At what pressure does CsNaPb2Br6 (P4/mmm) reach a band gap of 1.199 eV, within 0.002 eV? I addressed this with a series of PBEsol calculations in GPAW. Calculations can be carried out only at the following settings: 0, 1, 2 and 3 GPa.

The initial calculation at 0 GPa resulted in 1.407 eV.

Starting from an extreme setting gave a value that was too high. With every remaining setting on one side, 1 GPa was tried next, and the result was 1.276 eV.

A linear estimate from the last two runs places the target near 1.6 GPa. I therefore ran at 2 GPa, the closest setting available, and obtained 1.205 eV.

I continued in the same direction to 3 GPa, as the last step had not gone far enough. This yielded 1.200 eV.

With this value inside the tolerance, I stopped the search after four runs in total.